The question here is which of 14 crystals that contain arsenic has a band gap of 1.98 eV, within 0.07 eV. We calculate the band gap for one candidate at a time, using B3LYP in PySCF 2.15.1. The crystal structures had been relaxed with PBEsol before these calculations. The mean atomic mass is known beforehand for all candidates and is given in the following table.

| candidate | structure | mean atomic mass (u) |
|---|---|---|
| AlGaIn2As4 | P-42m | 78.3 |
| GaInAs2 | P-4m2 | 83.6 |
| CaZn2As2 | P-3m1 | 64.1 |
| CdAs2 | I4_122 | 87.4 |
| Ga2InAs3 | P3m1 | 79.8 |
| Cd2AsCl | P3m1 | 83.8 |
| Al3SbAsP | P3m1 | 51.4 |
| Al2InAs2P | I-4m2 | 58.3 |
| Al4Sb2AsP | Pmm2 | 57.2 |
| Ga2AsP | P-4m2 | 61.3 |
| Ga3SbAsP | P3m1 | 72.8 |
| Al3SbAs2 | P3m1 | 58.8 |
| AlIn2As3 | P3m1 | 80.2 |
| Al4AsP3 | P-43m | 34.5 |

In crystals that contain arsenic, as earlier results show, the band gap mostly decreases as the mean atomic mass becomes higher. This served as our guide in the search. The first candidate is CaZn2As2, and its band gap comes out as 1.52 eV. Too low, so we move to a lower mean atomic mass. The candidate Al4Sb2AsP has 57.2 u and gives 1.93 eV. The search stops at Al4Sb2AsP, whose result of 1.93 eV meets the target. It took two runs in all.